## Choosing among crystals that contain calcium by minimum direct gap

In this exercise, the minimum direct gap of 10 crystals that contain calcium is calculated one candidate at a time, using r2SCAN+D3(BJ) in VASP, until one comes within 0.2 eV of 2.4 eV. The geometries come from an earlier relaxation with PBEsol.

For every candidate, the mean atomic mass is already known and is given in the following table.

```
candidate   structure  mean atomic mass (u)
CaCu2SiTe4      I-42m                 88.21
CaGeN2          I-42d                 35.18
Ca2HN           P-3m1                 23.79
SrCaSn2O6        Amm2                 46.11
CaCl2        fluorite                 36.99
Sr2CaF6          Immm                 36.59
SrCaCd4Sb4      P-3m1                106.44
SrCaO2         P4/mmm                 39.92
SrCaO2           Pnma                 39.92
CaSnO3            R-3                 41.36
```

For crystals that contain calcium, previous calculations suggest that as the mean atomic mass rises, the minimum direct gap tends to fall. We choose the next candidate on that basis.

First, Sr2CaF6 is calculated, giving a minimum direct gap of 7.8 eV.

To bring the value down, we pick a crystal with a higher mean atomic mass: SrCaCd4Sb4, at 106.44 u. This gives 0.5 eV.

From a straight line through the two most recent results, we need a mean atomic mass of about 88.26 u. CaCu2SiTe4, with 88.21 u, is the closest of the remaining candidates and gives 1.6 eV.

To bring the value up, we pick a crystal with a lower mean atomic mass: SrCaSn2O6 (Amm2), at 46.11 u. This gives 3.1 eV.

Over four runs, no crystal matched. Taking the results and the search rule together, the mean atomic mass of the crystal sought ought to lie between 46.11 u and 88.21 u. No candidate left untried has a value in that range, so the search ends here. The best result was 3.1 eV, for SrCaSn2O6 (Amm2).